### Finding a wanted effective electron mass among crystals of space group Cm

Using LAK in VASP, the effective electron mass is calculated for candidates from a set of 13 crystals of space group Cm, one after another, until one reaches 0.226 mₑ within 0.009 mₑ. Before these calculations, the structures had been relaxed with PBE.

The following table summarizes the band gap of the candidates, as obtained in earlier calculations.

```json
[
  {"candidate": "Mg3Zn2CdO6", "band gap (eV)": 1.982},
  {"candidate": "VMn2BiO7", "band gap (eV)": 1.001},
  {"candidate": "ScAlInN3", "band gap (eV)": 2.412},
  {"candidate": "ScAl2GaIn2N6", "band gap (eV)": 2.228},
  {"candidate": "ScAlGa2O6", "band gap (eV)": 3.587},
  {"candidate": "HfIn2SiO7", "band gap (eV)": 3.302},
  {"candidate": "Al2InSbAs2", "band gap (eV)": 1.430},
  {"candidate": "Al2GaInO6", "band gap (eV)": 3.358},
  {"candidate": "Al4In4P7N", "band gap (eV)": 0.518},
  {"candidate": "Sc2AlInO6", "band gap (eV)": 3.973},
  {"candidate": "Ga3InO6", "band gap (eV)": 2.203},
  {"candidate": "AlInO3", "band gap (eV)": 2.700},
  {"candidate": "MgZn6CdO8", "band gap (eV)": 1.407}
]
```

In earlier results for crystals of space group Cm, those with a larger band gap mostly had a larger effective electron mass. The search relies on this trend when choosing candidates. The first calculation is made for ScAlInN3 and yields 0.268 mₑ. Because the last result is too high, the search moves to a crystal with a smaller band gap, namely ScAl2GaIn2N6 (2.228 eV). The result is 0.251 mₑ. The result lies above the target, so the search turns to Ga3InO6, whose band gap of 2.203 eV is smaller. Its calculated value is 0.229 mₑ. That result is within the tolerance, so this is the crystal that was sought.